Goal: find the biaxial strain in the (001) plane at which Si7Ge (I-42m) has a mean nearest-neighbour distance of 2.354 Å, give or take 0.001 Å. Method: Tersoff in LAMMPS. Calculations were possible at -1.5, -1, -0.5 and 0 %, and at no other settings.

The first calculation, at 0 %, gives 2.358 Å.

The value so far is too high. Since stretching a crystal usually moves its atoms apart, the next run goes to -1 %, which gives 2.350 Å.

The last two runs, joined by a straight line, hit the target at roughly -0.50 %. -0.5 % is the nearest setting I can use, and it gives 2.354 Å.

That meets the target of 2.354 Å within the tolerance. The search is finished.